Which of 9 crystals that contain hafnium has a minimum direct gap of 3.94 eV, to within 0.09 eV? We calculate the minimum direct gap for one candidate at a time, using PBEsol in Quantum ESPRESSO.

Earlier calculations give the formation energy for every candidate, as shown here.

\begin{tabular}{lr}
\hline
candidate & formation energy (eV/atom) \\
\hline
HfSn2O6 (P-3m1) & -2.17 \\
ZrHf3O8 (P1) & -3.61 \\
BaSc2HfO6 (P4/mmm) & -2.99 \\
NaHfCuN2 (P-4m2) & -0.66 \\
Ba3HfSn2O9 (Cmmm) & -2.71 \\
ZrHfTi2O8 (Amm2) & -3.25 \\
Sr2ZrHfO6 (Pmm2) & -3.40 \\
BaCaHf2O6 (Fm-3m) & -3.39 \\
Ba3HfTi2O9 (Cm) & -3.31 \\
\hline
\end{tabular}

Earlier results for crystals that contain hafnium show that those with a higher formation energy mostly have a smaller minimum direct gap. We use this to guide our choice. First, BaSc2HfO6: the calculation gives 1.64 eV. Since the value is too low, we look for a lower formation energy. ZrHf3O8 has −3.61 eV/atom, and its result is 3.95 eV. This is close enough, so this crystal is our answer after two runs.